Finding the thickness of a film with (001) faces that gives Al (fcc) a set work function

At which thickness of a film with (001) faces does Al (fcc) reach a work function of 4.371 eV, within 0.009 eV? PBEsol calculations in ABINIT 10.8.3 answer this. The calculations can be run at 6, 10, 14.1 and 18.1 Å and at no other setting.

At 18.1 Å: 4.216 eV.

With the extreme setting the value is too low, which leaves settings on one side only. 10 Å comes next and gives 4.377 eV. This is within the tolerance of the target, so the search ends.